**Search over biaxial strain in the (110) plane for a target density in TiAlIrRu (P4mm)**

Calculations with MACE-MPA-0 in MACE were used to establish at which biaxial strain in the (110) plane the density of TiAlIrRu (P4mm) comes to 10.755 g/cm³, with a tolerance of 0.020 g/cm³. Only the settings 0, +1.2, +2.4 and +3.6 % can be used for the runs.

An initial calculation at +2.4 % resulted in 10.467 g/cm³. It is known that stretching a crystal usually lowers its density. Because the current value is too low, 0 % was chosen next, and it yielded 10.759 g/cm³. With this result inside the tolerance, the search was concluded after two runs.